This search looks for the pressure that gives ZrWMo2N4 (P2/m) a lattice parameter c of 5.7312 Å, to within 0.0009 Å. Each run is a PBEsol calculation in VASP. Runs can be made at 0, 1.5, 3 and 4.5 GPa only.

At 0 GPa, the first result is 5.7431 Å. The last result was too high. In general, pressure usually shortens the lattice parameters. This led to 1.5 GPa as the next setting, with a result of 5.7369 Å. A straight line through the last two runs reaches the target at about 2.9 GPa. The nearest available setting is 3 GPa. It gives 5.7311 Å. This is close enough to the target. The search took three runs in all.